To find where the maximum zone-centre phonon frequency without LO shift of CsLiH4SO5 (Cm) comes to 3317 cm⁻¹, within 2 cm⁻¹, we vary the biaxial strain in the (001) plane and calculate each setting with PBE in VASP 6.6.1. Each candidate setting must come from this list: -3, -1.5, 0, +1.5 and +3 %.

Starting at -1.5 %, we get 3304 cm⁻¹.
The value falls short, but a single point gives no direction. A second run at +1.5 % yields 3287 cm⁻¹.
A straight line through the last two runs reaches the target at about -3.8 %. The nearest available setting is -3 %, and it gives 3316 cm⁻¹.
That is within the tolerance, so the search stops here.

The table that follows brings the runs together in the order in which we performed them.

| strain (%) | max. phonon at Γ, no LO shift (cm⁻¹) |
|---|---|
| -1.5 | 3304 |
| 1.5 | 3287 |
| -3 | 3316 |